Finding the biaxial strain in the (001) plane at which the density of Ge3Sn5O8 (P4mm) is 6.09 g/cm³, within 0.01 g/cm³, took several r2SCAN+rVV10 calculations in VASP 6.6.1, which I describe below. Bear in mind that the calculations can be set up at -0.75, 0, +0.75 and +1.5 % and at no other settings.

At 0 %, the first calculation came out at 6.15 g/cm³. The value so far was too high, and since stretching a crystal usually lowers its density, the next setting had to lie on the side that corrects this. I chose +1.5 %, which gave 6.04 g/cm³.

The last two runs, joined by a straight line, point to about +0.82 %. I ran the nearest setting available, +0.75 %, which came out at 6.09 g/cm³. This run, at +0.75 %, gave 6.09 g/cm³, which is close enough to 6.09 g/cm³, and so three runs were enough.